**The strain along [111] under uniaxial stress at which CsTlCl3 (Fm-3m) reaches the wanted uniaxial stress**

We looked for the strain along [111] under uniaxial stress that brings the uniaxial stress of CsTlCl3 (Fm-3m) to −0.19 GPa, with a tolerance of 0.01 GPa, using PBE in the unnamed plane-wave code. The runs were limited to -2, -1, +1 and +2 %, so no other settings were available to us.

The first run, at −1 %, gives −0.08 GPa.

Since more stretching needs more tensile stress and our value was too high, it made sense to try −2 % next. That run gave −0.19 GPa.

We stopped here, since this result is within the tolerance. In total the search took two runs.